Out of 9 crystals with the cubic perovskite structure, which has a lattice parameter a of 3.7794 Å, within 0.0200 Å? I computed candidates one after another with PBEsol in GPAW 26.7.0. The table gives the mean atomic mass, known beforehand for all candidates.

\begin{tabular}{lr}
\hline
candidate & mean atomic mass (u) \\
\hline
SrFeO3 & 38.29 \\
FePbO3 & 62.21 \\
NaAlO3 & 19.59 \\
KAlO3 & 22.82 \\
SrNbO3 & 45.70 \\
CsSnI3 & 126.46 \\
HfPbO3 & 86.74 \\
BaPbO3 & 78.51 \\
NaTiO3 & 23.77 \\
\hline
\end{tabular}

For crystals with the cubic perovskite structure, previous calculations show mean atomic mass and lattice parameter a mostly rising together: a higher mean atomic mass, a larger lattice parameter a. The choice follows from that.

The first candidate is HfPbO3, with a lattice parameter a of 4.1219 Å. Since the value is too high, the next candidate is FePbO3, whose mean atomic mass is lower (62.21 u). Result: 3.8207 Å. Above the target. A lower mean atomic mass is tried with SrNbO3 (45.70 u), which gives 4.0108 Å. That went against the rule of thumb: SrNbO3 is further from the target, so more than the mean atomic mass matters. Since the value is too high, the next candidate is SrFeO3, whose mean atomic mass is lower (38.29 u). Result: 3.7915 Å. It matches 3.7794 Å, which ends the search after four runs.